At which strain along [11-20] under uniaxial stress does the volume per atom of La2YAl3O9 (P-3m1) reach 10.600 Å³, within 0.007 Å³? I answered this with r2SCAN calculations in VASP. The only settings available for runs are -0.8, 0, +0.8 and +1.6 %.

I started at 0 %, which gives 10.555 Å³. The result so far is too low. Since stretching a crystal usually gives it more volume, I moved to +0.8 %, which gives 10.604 Å³. This lies within the tolerance, which ends the search after two runs.